The goal is a transverse strain of -1.23 % for MgZnO2 (P3m1), within 0.10 %. We vary the strain along [11-20] under uniaxial stress and calculate with PBEsol in VASP. Calculations are available only at -3, -1.5, +1.5 and +3 %.

The search begins at +1.5 %, with a result of -0.57 %.

Because a crystal that is stretched in one direction usually shrinks across it, a result that is too high points to +3 %. That setting gives -1.17 %. The target is reached within the tolerance. In total, two runs were made.